Calculations with SevenNet-l3i5 in SevenNet 0.13.0 are used to determine the biaxial strain in the (0001) plane at which the volume per atom of Li2TaNbO6 (R3) equals 10.87 Å³, within 0.03 Å³. Runs can be performed at -2, -1, 0, +1 and +2 %, and at no other setting.

Starting at 0 %, the calculation returns 11.01 Å³.

It is known that stretching a crystal usually gives it more volume. As the value was too high, the search moved to -1 %, and the result was 10.87 Å³.

This lies within the tolerance of the target value, and the search ends here.